Selecting from germanium vacancies by defect formation energy

I wanted to find which of 16 germanium vacancies has a defect formation energy of 5.0 eV, within 0.4 eV, calculating the defect formation energy for one candidate at a time with PBEsol in VASP.

The outward shift of the neighbours of each candidate is known from earlier calculations and is listed below.

```
candidate	crystal structure	defect	mean outward shift of neighbours (Å)
Ge3Sn3N8	P-6	Ge vacancy, cell of 27 atoms	0.502
SiGe5N8	I-4	Ge vacancy (site 2 of 2), cell of 27 atoms	-0.037
GeSn	P-3m1	Ge vacancy (next to 1 Ge and 3 Sn), cell of 31 atoms	-0.373
Hf3Ge2	P4/mbm	Ge vacancy, cell of 29 atoms	-0.025
SiGe3	R-3m	Ge vacancy (site 3 of 3), cell of 31 atoms	-0.352
ZnGeAs2	I-42d	Ge vacancy, cell of 31 atoms	-0.333
Ge3N4	P31c	Ge vacancy (site 2 of 2), cell of 27 atoms	0.048
Si4GeC	P3m1	Ge vacancy, cell of 23 atoms	0.202
HfSi3Ge2N8	C2	Ge vacancy, cell of 27 atoms	-0.290
GeSnO4	Pnc2	Ge vacancy, cell of 23 atoms	0.096
SiGe2SnO8	Cmmm	Ge vacancy, cell of 23 atoms	0.102
Si5Ge6C	P3m1	Ge vacancy (site 2 of 6), cell of 35 atoms	-0.442
Mg2GeSnN4	Pc	Ge vacancy, cell of 31 atoms	0.236
HfTiSi3Ge	Cm	Ge vacancy (next to 4 Hf, 2 Si and 2 Ti), cell of 23 atoms	-0.092
Si5Ge2	R3m	Ge vacancy (site 4 of 4), cell of 41 atoms	-0.394
Si3Ge3Sn2	Cm	Ge vacancy (next to 2 Ge and 2 Si), cell of 31 atoms	-0.582
```

Earlier results for germanium vacancies show that those with a larger outward shift of the neighbours mostly have a higher defect formation energy. I use this to guide the choice. I began with the Ge vacancy in SiGe2SnO8, whose defect formation energy I calculated as 11.0 eV. Since the value exceeds the target, I took the Ge vacancy in GeSn, whose outward shift of the neighbours is smaller at −0.373 Å. The result was 1.5 eV. A straight line through the last two results puts the target at an outward shift of the neighbours of about −0.198 Å. Of the remaining candidates, the Ge vacancy in HfSi3Ge2N8 comes nearest (−0.290 Å), and it gave 5.2 eV. For the Ge vacancy in HfSi3Ge2N8 I obtained 5.2 eV, which meets the target. In total I needed three runs.